Among 14 crystals that contain aluminium, we seek one whose formation energy is -0.7389 eV/atom within 0.0500 eV/atom, calculating candidates one by one with MACE-MPA-0 in MACE 0.3.16. From earlier work, the mean nearest-neighbour distance is available for each of the candidates, and is collected in the following table.

\begin{tabular}{lrr}
\hline
candidate & structure & mean nearest-neighbour distance (Å) \\
\hline
LaAlPt2Si & P4/nmm & 2.66 \\
TaAlCo & Cmmm & 2.66 \\
Al3Ga5As8 & Cm & 2.48 \\
LiAlIr4O8 & F-43m & 1.96 \\
Ta3AlCN3 & Pmm2 & 2.13 \\
AlGa7As8 & Pm & 2.48 \\
Al5SbP4 & I-4 & 2.41 \\
ScAl4Ga2InO12 & Pm & 1.87 \\
Al2In3BiAs4 & R3m & 2.60 \\
Al12W & Im-3 & 2.72 \\
AlAgSiS4 & I-4 & 2.22 \\
Al3Cu3AgPt5 & P2/m & 2.64 \\
ScAlN2 & Fd-3m & 2.13 \\
Al3WN4 & P-6m2 & 2.06 \\
\hline
\end{tabular}

Which candidate to try is decided with reference to crystals that contain aluminium, for which earlier work shows that a larger mean nearest-neighbour distance is mostly accompanied by a higher formation energy. For Ta3AlCN3, the first crystal calculated, the formation energy is -0.8064 eV/atom. The value lies below the target, and AlAgSiS4, whose mean nearest-neighbour distance of 2.22 Å is larger, is tried next. The result is -0.7084 eV/atom. The target of -0.7389 eV/atom is matched to within the tolerance, and the search among the crystals stops here.